The task: among 9 crystals of space group I2_12_12_1, find one with a Young's modulus of 92.97 GPa, give or take 2.00 GPa. Each candidate is calculated separately with PBEsol, using the unnamed plane-wave code.

From earlier calculations we already know the formation energy of every candidate:

| candidate | formation energy (eV/atom) |
|---|---|
| MgSnAsP | -0.2811 |
| MgGeAsP | -0.2610 |
| MgSiAsP | -0.3497 |
| LiInSeS | -0.8962 |
| CdSnAsP | -0.0882 |
| ZnSnAsP | -0.1653 |
| MgPbAsP | -0.0871 |
| ZnSiSbAs | -0.0255 |
| LiGaSeS | -0.9650 |

Earlier results for crystals of space group I2_12_12_1 show that those with a higher formation energy mostly have a higher Young's modulus. We use this to guide the choice.

The first candidate is CdSnAsP. Its Young's modulus comes out as 69.36 GPa. Being below the target, the result points to a higher formation energy. For ZnSiSbAs (formation energy -0.0255 eV/atom), the calculation gave 92.28 GPa. The result is close enough, so the search can stop here with this crystal.